We search 13 crystals of two elements for a volume per atom of 17.0 Å³, within 1.0 Å³. Each candidate is calculated in turn with r2SCAN in the unnamed plane-wave code.

The mean atomic mass of each candidate is already known. The table lists it.

```
candidate    structure  mean atomic mass (u)
BN                P3m1                 12.41
CsC          CsCl type                 72.46
GaN                 Cm                 41.87
OsTe       zinc blende                158.91
PbTe          P6_3/mmc                167.40
V2O3          corundum                 29.98
CaF2          fluorite                 26.02
FeO          rock salt                 35.92
MgO          rock salt                 20.15
PbSe2           I4/mcm                121.71
CdTe          P6_3/mmc                120.00
ZnF2            rutile                 34.46
TiO3        Cu3Au type                 23.97
```

Earlier work on crystals of two elements shows a trend. A higher mean atomic mass mostly comes with a larger volume per atom. The next candidate is chosen with this in mind. The search begins with TiO3, which gives a volume per atom of 8.1 Å³. The result is too low. We turn to a higher mean atomic mass and choose CsC (72.46 u). It yields 32.7 Å³. From the last two results, a linear estimate gives a mean atomic mass of about 41.51 u. Among the remaining crystals, GaN is nearest, at 41.87 u. The calculation gives 11.3 Å³. The search ended without a match. The results so far and the search rule place the wanted crystal at a mean atomic mass between 41.87 u and 72.46 u. No untried candidate falls in that range. The closest result was that of GaN, at 11.3 Å³.